Here we search for the share of Si replaced by Ge at which the volume per atom of Si (diamond) equals 20.2 Å³ to within 0.1 Å³, using PBEsol in GPAW. Calculations are only available at the following settings: 0, 12.5, 62.5, 87.5 and 100 %.

To begin with, we calculate at 100 % and get 23.0 Å³. A first run at the outermost setting gave a value that was too high. The only way to go from there is toward the other end, so we tried 62.5 % next and got 21.8 Å³. Following a straight line through the last two runs, the target falls at about 12 %. So the next run is at 12.5 %, the nearest available setting, giving 20.4 Å³. Drawing a straight line through the last two results puts the target at about 5 %. We run at 0 %, the closest setting available, and get 20.1 Å³. That is within the tolerance, so the search stops here.